At which biaxial strain in the (0001) plane does the strain normal to the plane of GeSn3Se6S2 (P-3m1) reach 0.7 %, within 0.2 %? I answer this with PBE+D3(BJ) calculations in VASP. I can give results for -1.6, -0.8, +0.8 and +1.6 % only, since these are the settings at which runs are possible.

At -1.6 %, the first result is 1.7 %. So far the result is too high, and a crystal that is stretched in a plane usually gets thinner across it. I therefore tried +0.8 % next and got -0.9 %. A linear estimate gives about -0.68 %. The nearest setting to that is -0.8 %, where the result is 0.8 %. This falls within the tolerance, so I ended the search.